Among 13 crystals that contain strontium, we look for a formation energy of −0.789 eV/atom, within 0.100 eV/atom. Calculations with LDA in VASP test the candidates one after another.

Below is the mean nearest-neighbour distance of each candidate, taken from earlier calculations.

```json
[
  {"candidate": "Sr2CaTa3O9", "structure": "Cmmm", "mean nearest-neighbour distance (Å)": 2.1527},
  {"candidate": "BaSrTi2O6", "structure": "P4mm", "mean nearest-neighbour distance (Å)": 2.0859},
  {"candidate": "SrZrFe2O6", "structure": "P4/mmm", "mean nearest-neighbour distance (Å)": 1.9752},
  {"candidate": "SrCaZr2O6", "structure": "Imm2", "mean nearest-neighbour distance (Å)": 2.1299},
  {"candidate": "SrAu2Se4", "structure": "I4_1/a", "mean nearest-neighbour distance (Å)": 2.5502},
  {"candidate": "SrCaTi2O6", "structure": "Fm-3m", "mean nearest-neighbour distance (Å)": 2.0771},
  {"candidate": "BaSr2Sn3O9", "structure": "P-3m1", "mean nearest-neighbour distance (Å)": 2.1801},
  {"candidate": "Sr2SnPbO6", "structure": "Fm-3m", "mean nearest-neighbour distance (Å)": 2.2054},
  {"candidate": "Sr2ScNbO6", "structure": "Amm2", "mean nearest-neighbour distance (Å)": 2.0824},
  {"candidate": "BaSrCuO3", "structure": "Imm2", "mean nearest-neighbour distance (Å)": 2.1272},
  {"candidate": "SrAu2S4", "structure": "I4_1/a", "mean nearest-neighbour distance (Å)": 2.4274},
  {"candidate": "BaSrSi12", "structure": "Amm2", "mean nearest-neighbour distance (Å)": 2.4884},
  {"candidate": "SrHfO3", "structure": "cubic perovskite", "mean nearest-neighbour distance (Å)": 2.2005}
]
```

A rule from earlier results applies to crystals that contain strontium. Those with a larger mean nearest-neighbour distance mostly have a higher formation energy. So the mean nearest-neighbour distance guides the choice. Candidate one is SrCaZr2O6. Its calculated formation energy is −3.706 eV/atom. This falls short. A larger mean nearest-neighbour distance should help, so BaSrSi12 is tried. Its mean nearest-neighbour distance is 2.4884 Å, its result −0.158 eV/atom. Next comes a linear estimate: a mean nearest-neighbour distance of about 2.4246 Å. That points to SrAu2S4, whose mean nearest-neighbour distance is 2.4274 Å. It gives −0.788 eV/atom. It meets the tolerance. This crystal is the answer, found after three runs.